The target was an ionisation energy of 9.15 eV, within 0.09 eV, among 12 sheets that contain chlorine. Calculations used PBE0@PBE in GPAW, one candidate at a time. Structure relaxation had been done earlier with PBE+D3(BJ). The band gap of each candidate was known from earlier calculations and is listed below.

| candidate | form | band gap (eV) |
|---|---|---|
| AlCl3 | 3 layers | 7.5 |
| MgZnCl4 | single layer | 6.9 |
| NbS2Cl2 | single layer | 3.3 |
| CdCl2 | 3 layers | 5.7 |
| LiBiBr2Cl2 | 2 layers | 4.4 |
| HfNCl | single layer | 4.0 |
| AlGaCl6 | 2 layers | 6.0 |
| LiBiCl4 | single layer | 4.6 |
| MgCl2 | 4 layers | 7.8 |
| GaTeCl | 3 layers | 3.6 |
| MgCdCl4 | 2 layers | 6.3 |
| CdBiClO2 | 2 layers | 4.8 |

Among sheets that contain chlorine, a larger band gap had mostly gone with a higher ionisation energy in earlier results. The search used this as a guide, within sheets that contain chlorine only.

The first candidate was MgCl2, with a calculated ionisation energy of 9.43 eV. Too high. A smaller band gap was sought, and AlCl3, at 7.5 eV, gave 9.18 eV. The match was found here, after two runs.